### Which biaxial strain in the (001) plane gives the target density in PdPtTe4 (C2/m)

At which biaxial strain in the (001) plane does the density of PdPtTe4 (C2/m) reach 9.413 g/cm³, to within 0.010 g/cm³? Calculations with PBEsol in VASP 6.6.1 answer this. The available settings are -1.6, -0.8, 0, +0.8 and +1.6 %, and no others.

The first run, at 0 %, gives 9.339 g/cm³.

So far the result is too low. It is known that stretching a crystal usually lowers its density. The search therefore moves to −1.6 %, which gives 9.488 g/cm³.

The last two runs, joined by a straight line, point to about −0.79 %. The run is made at −0.8 %, the nearest setting, and gives 9.412 g/cm³.

This is close enough, and the search ends.

Table of runs, in order of calculation.

```
strain (%),density (g/cm³)
0,9.339
-1.6,9.488
-0.8,9.412
```